**Finding the biaxial strain in the (0001) plane at which Sb (R-3m) reaches a target mean nearest-neighbour distance**

We want the biaxial strain in the (0001) plane at which Sb (R-3m) has a mean nearest-neighbour distance of 2.941 Å. A tolerance of 0.001 Å is allowed. The runs use PBEsol in VASP 6.6.1. The setting is limited to a fixed set. It can take 0, +0.75, +1.5 and +2.25 %, and nothing in between.

First run: +1.5 %. Result: 2.951 Å. So far the value is too high. Physics helps here: stretching a crystal usually moves its atoms apart. The next run therefore uses +0.75 % and gives 2.942 Å. That is close enough to 2.941 Å. We stop here.